The band gap of GaBN2 (R3m) depends on the pressure. The setting at which it reaches 3.341 eV, within 0.005 eV, is located here by calculations with r2SCAN in VASP. It should be understood that results can be obtained solely at 0, 5, 10 and 20 GPa.

The search begins at 0 GPa, where the value obtained is 3.362 eV. The next run uses 5 GPa and gives 3.339 eV. It was chosen because the first run, at a setting at one end of the range, had given a value that was too high, which left only settings on one side. The deviation from the target is within the tolerance, and the search ends here. If one interpolates between the runs, the setting for exactly 3.341 eV is about 4.57 GPa.